For KNbO3 (P4mm), the aim is to find the biaxial strain in the (001) plane at which the volume per atom comes to 12.82 Å³, within 0.02 Å³, using LDA calculations in VASP. Within this work, runs are possible at 0, +0.75, +1.5 and +2.25 % and at no other settings.

At 0 %, the first run yields 12.44 Å³. It is known that stretching a crystal usually gives it more volume. With the present value too low, the next run therefore uses +1.5 %, which yields 12.68 Å³. Linear estimation from the last two runs gives about +2.38 %. Of the available settings, +2.25 % lies nearest, and it yields 12.83 Å³. Here the tolerance is met, and the search stops after three runs in total.

In the table below, the runs described above appear in the order in which they were carried out.

```
strain (%)  volume per atom (Å³)
0                          12.44
1.5                        12.68
2.25                       12.83
```